Our task is to find the biaxial strain in the (001) plane at which SiGe2SnO8 (Pmmm) has a density of 5.642 g/cm³, within 0.020 g/cm³. Calculations with PBE, run in VASP, will answer it. We can carry out runs at -1.5, -0.75, 0, +0.75 and +1.5 % and at no other settings.

Starting at 0 %, we find 5.787 g/cm³. So far the value is too high. Physics gives a clear hint here: stretching a crystal usually lowers its density. Following that hint, we move to +0.75 % and obtain 5.711 g/cm³. A linear estimate from the last two runs puts the target near +1.43 %. The nearest setting we can use is +1.5 %, and it gives 5.636 g/cm³. The search is finished, since this value is close enough to 5.642 g/cm³. It took three runs.

The table below lists all runs described above, in the order in which they were carried out.

| strain (%) | density (g/cm³) |
|---|---|
| 0 | 5.787 |
| 0.75 | 5.711 |
| 1.5 | 5.636 |